### Data on LiAu4 (R-3m): volume per atom versus biaxial strain in the (0001) plane

The aim here is to find the biaxial strain in the (0001) plane at which the volume per atom of LiAu4 (R-3m) reaches 17.134 Å³ within 0.006 Å³, using PBE calculations in VASP 6.6.1. Runs are available at -1.5, -1, -0.5 and 0 % and at no other settings, which means the setting in question can only be one of these.

At -1 %, the first value obtained is 17.061 Å³. It is known that stretching a crystal usually gives it more volume. With the current value too low, this pointed the search toward -0.5 %, and the run there gave 17.087 Å³.

Drawing a straight line through the two most recent points puts the target at roughly +0.40 %, and the run at 0 %, the nearest available setting, yields 17.135 Å³. This lies within the tolerance, so the search ends here after three runs.